I want to know at what biaxial strain in the (001) plane the in-plane stress of Fe3NiB2 (Cmcm) comes to -4.8 GPa, within 0.9 GPa, and I determine this from r2SCAN calculations run in VASP. The settings open to me are -2, -1, +1 and +2 %. Nothing in between can be run.

A first calculation at +2 % yields 7.4 GPa.

It is known that more stretching needs more tensile stress. The value I have is too high, so I stepped to -1 % on the appropriate side and obtained -4.6 GPa. That is within tolerance, so I stopped there.